Search over strain along [1-100] under uniaxial stress for a given uniaxial stress of WMoTe2S2 (P3m1)

Aim: find the strain along [1-100] under uniaxial stress at which the uniaxial stress of WMoTe2S2 (P3m1) reaches 2.6 GPa, within 0.3 GPa. Calculations with rev-vdW-DF2 in VASP answer this. The available settings are -1.6, -0.8, +0.8 and +1.6 %. No other setting can be run.

Start at +0.8 %. The run gives 1.3 GPa.

Result so far: too low. From physics, more stretching needs more tensile stress. The search therefore continues with +1.6 %, which gives 2.5 GPa. At +1.6 %, the result is 2.5 GPa. The target is met after two runs.